The question considered is which of 13 scandium vacancies reaches a defect formation energy of 4.3 eV, with a tolerance of 0.4 eV. The defect formation energy is computed candidate by candidate, with SevenNet-0 in SevenNet.

For reference, the outward shifts of the neighbours of the candidates, taken from earlier calculations, are as follows.

<table>
<tr><th>candidate</th><th>crystal structure</th><th>defect</th><th>mean outward shift of neighbours (Å)</th></tr>
<tr><td>Sc2TiSiO7</td><td>Cm</td><td>Sc vacancy, cell of 32 atoms</td><td>0.23</td></tr>
<tr><td>Sc4In3N7</td><td>R3m</td><td>Sc vacancy (site 3 of 4), cell of 41 atoms</td><td>0.17</td></tr>
<tr><td>YScInN3</td><td>Imm2</td><td>Sc vacancy, cell of 29 atoms</td><td>0.22</td></tr>
<tr><td>CuScO2</td><td>R-3m</td><td>Sc vacancy, cell of 27 atoms</td><td>0.29</td></tr>
<tr><td>ScAlIn2O6</td><td>P-6m2</td><td>Sc vacancy, cell of 39 atoms</td><td>0.08</td></tr>
<tr><td>Sc5N4</td><td>R-3m</td><td>Sc vacancy (site 1 of 3), cell of 35 atoms</td><td>0.12</td></tr>
<tr><td>Y2ScAlN4</td><td>R3m</td><td>Sc vacancy, cell of 31 atoms</td><td>0.17</td></tr>
<tr><td>YScCo4B4</td><td>P4/mmm</td><td>Sc vacancy, cell of 39 atoms</td><td>-0.02</td></tr>
<tr><td>MgScGaO4</td><td>R3m</td><td>Sc vacancy, cell of 27 atoms</td><td>0.30</td></tr>
<tr><td>ScIr2</td><td>cubic Laves</td><td>Sc vacancy, cell of 23 atoms</td><td>-0.05</td></tr>
<tr><td>Sc5InN6</td><td>P-3m1</td><td>Sc vacancy (site 1 of 3), cell of 35 atoms</td><td>0.17</td></tr>
<tr><td>Sc2CO</td><td>R-3m</td><td>Sc vacancy, cell of 27 atoms</td><td>0.15</td></tr>
<tr><td>ScGa2InO6</td><td>R3</td><td>Sc vacancy, cell of 39 atoms</td><td>0.16</td></tr>
</table>

The search draws on a tendency seen in earlier results for scandium vacancies, where those with a larger outward shift of the neighbours mostly also have a higher defect formation energy. The first calculation, for the Sc vacancy in Sc2TiSiO7, yields 13.2 eV. As the result exceeds the target, the next candidate should have a smaller outward shift of the neighbours. The Sc vacancy in YScCo4B4, with -0.02 Å, yields 4.4 eV. With this result the target of 4.3 eV is met within the tolerance, and this crystal is therefore the answer.